### Lattice parameter b of Pt8Si7Ge (Pm) as a function of share of Pt replaced by Pd

For Pt8Si7Ge (Pm), the share of Pt replaced by Pd is sought that gives a lattice parameter b of 6.99 Å to within 0.02 Å. Each setting is evaluated with PET-MAD-S 1.6 in UPET 0.3.1. Runs can be carried out at 0, 12.5, 62.5, 75 and 100 %, and at no other settings.

The first run, at 12.5 %, gives 7.12 Å. A second run at 62.5 % serves to find the direction, as the first value is too high. This run yields 6.98 Å. In total two runs were needed, as this result falls within the tolerance.